The question here is which of 15 crystals of two elements reaches a density of 3.736 g/cm³, give or take 0.300 g/cm³. We calculated the density one candidate at a time, using LDA in Quantum ESPRESSO.

To guide the search, the table shows the known mean atomic mass of each candidate.

\begin{tabular}{lr}
\hline
candidate & mean atomic mass (u) \\
\hline
GeF2 (fluorite) & 37 \\
BaCl2 (fluorite) & 69 \\
CdF2 (fluorite) & 50 \\
CaMg2 (P6\_3/mmc) & 30 \\
Ag2S (Pn-3m) & 83 \\
NiSe (NiAs type) & 69 \\
WO2 (rutile) & 72 \\
Si3N4 (I-43d) & 20 \\
CuSe (rock salt) & 71 \\
CO2 (P4\_12\_12) & 15 \\
Ti2C (Fd-3m) & 36 \\
NbSi2 (I4/mmm) & 50 \\
Ti3Au (Pm-3n) & 85 \\
TiTa2 (Cmcm) & 137 \\
Al3Pd5 (Cmmm) & 77 \\
\hline
\end{tabular}

Previous results for crystals of two elements suggest that the mean atomic mass and the density tend to rise together: a higher mean atomic mass mostly means a higher density. We let this guide our choice. We started with WO2, which gives 11.080 g/cm³. The result is too high. CO2, with a mean atomic mass of 15 u, is a candidate with a lower mean atomic mass, and it gives 3.359 g/cm³. Following a straight line through the last two points, the target should be at a mean atomic mass of roughly 18 u. Si3N4 (20 u) is the closest remaining candidate, and it gives 3.529 g/cm³. This matches 3.736 g/cm³ within the tolerance, so the search is over.